### The pressure at which CuGe4Te2Se3 (I4mm) reaches a target lattice parameter a

We look for the pressure that brings the lattice parameter a of CuGe4Te2Se3 (I4mm) to 3.9064 Å within 0.0030 Å, using PBEsol in VASP. Runs are possible at 0, 1, 2, 3 and 4 GPa, and at no other setting.

The first run, at 1 GPa, gives 3.9554 Å. We know that pressure usually shortens the lattice parameters. With the current value too high, this points to 3 GPa, which yields 3.9239 Å. The last two runs, joined by a straight line, reach the target near 4.1 GPa. The run at 4 GPa, the nearest setting, returns 3.9080 Å. We accept this result, since it falls within the tolerance around the target 3.9064 Å. The search ends after three runs.